Which strain along [0001] under uniaxial stress gives Tl (hcp) the wanted mean nearest-neighbour distance

Runs with PET-OMat-S in UPET are used to locate the strain along [0001] under uniaxial stress at which the mean nearest-neighbour distance of Tl (hcp) equals 3.491 Å, within 0.002 Å. Runs can be set up at -1, -0.5, 0, +0.5 and +1 %. Intermediate settings are not possible.

Initial setting 0 %. Result: 3.482 Å. The value is too low. Stretching a crystal usually moves its atoms apart, so the search moves to +0.5 %, which gives 3.492 Å. The target was 3.491 Å, and this result is within tolerance. Done. By interpolation between the runs, the exact value 3.491 Å corresponds to about +0.450 %.